Target density within a set of crystals of two elements

The aim is to find which of 11 crystals of two elements has a density of 8.5 g/cm³, to within 0.6 g/cm³. The density is calculated for one candidate at a time with SevenNet-l3i5 in SevenNet 0.13.0.

Each candidate's mean atomic mass is known beforehand and is given in the table below.

```
candidate	structure	mean atomic mass (u)
Ta2W3	R-3m	182.68
Na3Bi	P6_3/mmc	69.49
MnZn3	Cu3Au type	62.77
PdSe	zinc blende	92.70
Re3B	Cmcm	142.36
LaMg	CsCl type	81.61
GaN	rock salt	41.87
Ta3Mo2	Fmmm	146.95
OsSi	P2_13	109.16
Zr2Ir	I4/mcm	124.89
TiO2	I4_1/amd	26.62
```

Earlier results for crystals of two elements show that those with a higher mean atomic mass mostly have a higher density, and this guides the choice of candidates.

1. A first calculation, for Ta2W3, returns 18.1 g/cm³.
2. Since the result is above the target, PdSe is chosen next for its lower mean atomic mass of 92.70 u. Its result is 6.7 g/cm³.
3. A straight line through the two most recent results gives an estimated mean atomic mass of 106.91 u for the target. OsSi, whose mean atomic mass of 109.16 u is the nearest available, gives 13.1 g/cm³.

The search ends without a match. Judging by the results so far and the rule used to guide the search, the sought crystal should have a mean atomic mass between 92.70 u and 109.16 u, yet none of the untried candidates falls within that range. The closest result was that of PdSe, at 6.7 g/cm³.